### Screening crystals that contain gallium for a target estimated Vickers hardness

Among 9 crystals that contain gallium, I am looking for one with an estimated Vickers hardness of 6.7 GPa, within 0.3 GPa. I calculate the estimated Vickers hardness one candidate at a time with PET-OMAD-S+D3(BJ) in UPET. Here are the known values of the bulk modulus for the candidates, taken from earlier calculations.

```
candidate,bulk modulus (GPa)
Al2Ga3As2P3 (R3m),79.18
Al4GaP5 (Imm2),86.94
Ga4InN5 (I-4m2),175.96
AlGa2P3 (I-4m2),85.17
GaAs (zinc blende),69.77
Al2GaIn2As5 (R3m),64.75
Al5Ga2In3As10 (Pm),66.77
AlGaInN3 (P3m1),170.48
AlGaInP3 (Cm),79.77
```

Among crystals that contain gallium, earlier results show that a higher bulk modulus mostly goes with a higher estimated Vickers hardness. I let this guide which candidate to try.

1. The first candidate is GaAs, with an estimated Vickers hardness of 5.7 GPa.
2. The value is below the target. I therefore chose AlGa2P3, with its higher bulk modulus of 85.17 GPa, and got 6.6 GPa.

I therefore ended the search here, since this is the crystal I set out to find.